Which of these 11 films with (11-20) faces has an ionisation energy of 5.36 eV, to within 0.08 eV? We find out by calculating candidates one after another with PBE+D3 in SIESTA. The geometries were taken as relaxed with PBE, a different method from the one used for these results. From earlier calculations, the candidates have the following values of band gap:

| candidate | crystal structure | film | band gap (eV) |
|---|---|---|---|
| Al4BiSbAs2(11-20) | R3m | 10.7 Å | 0.4 |
| NaGeN(11-20) | P6_3mc | 4.7 Å | 1.2 |
| Al2AsP(11-20) | R3m | 9.9 Å | 0.9 |
| AlGaO3(11-20) | R3c | 9.9 Å | 2.1 |
| Al5As4P(11-20) | R3m | 4.0 Å | 2.1 |
| InBSbP(11-20) | P3m1 | 3.9 Å | 1.0 |
| AlInO3(11-20) | R3c | 10.4 Å | 1.7 |
| Al3As2P(11-20) | P3m1 | 8.0 Å | 1.2 |
| AlIn4As4P(11-20) | R3m | 4.3 Å | 1.8 |
| Zn2TeS(11-20) | R3m | 4.1 Å | 3.1 |
| GaInAsP(11-20) | P3m1 | 6.2 Å | 1.1 |

Earlier results for films with (11-20) faces show that a larger band gap mostly goes with a higher ionisation energy. We use that to guide the choice.

1. Our first run is on Zn2TeS(11-20), which gives 5.69 eV.
2. That is too high, so we move to a crystal with a smaller band gap: AlGaO3(11-20), at 2.1 eV. It gives 7.03 eV.
3. The result for AlGaO3(11-20) moved away from the target, against the rule of thumb, so band gap is clearly not the whole story. We carry on. Since the value is too high, we try Al2AsP(11-20), which has a smaller band gap of 0.9 eV. Result: 5.36 eV.

So this is the one, and the search ends here.